Screening crystals with the wurtzite structure for a target elastic constant C11

Using PET-MAD-S 1.6+D3(BJ) in UPET, we calculate the elastic constant C11 of 11 crystals with the wurtzite structure one at a time until we find one at 50.48 GPa, within 10.00 GPa. Below are the values of mean nearest-neighbour distance for all candidates, as obtained in earlier calculations.

```
candidate	mean nearest-neighbour distance (Å)
MgTe	2.7819
BN	1.5568
HgTe	2.8251
ZnTe	2.6287
BeTe	2.4351
CdTe	2.8206
InN	2.1528
InP	2.5432
InAs	2.6291
GaAs	2.4421
GaN	1.9396
```

We let earlier results guide the search. For crystals with the wurtzite structure, those with a larger mean nearest-neighbour distance have mostly shown a lower elastic constant C11. The first candidate is GaN, and its elastic constant C11 comes out as 352.94 GPa. Since the value is too high, we picked BeTe, which has a larger mean nearest-neighbour distance of 2.4351 Å. The result is 111.81 GPa. A straight line through the last two results puts the target at a mean nearest-neighbour distance of about 2.5611 Å. Of the remaining candidates, InP (2.5432 Å) comes nearest, and it gives 109.81 GPa. The target lies lower, so we went to a crystal with a larger mean nearest-neighbour distance: InAs, at 2.6291 Å, which gives 95.28 GPa. Too high. We therefore moved to a larger mean nearest-neighbour distance and took MgTe, with 2.7819 Å. It yields 53.34 GPa. This is within the tolerance, so this crystal is the one sought.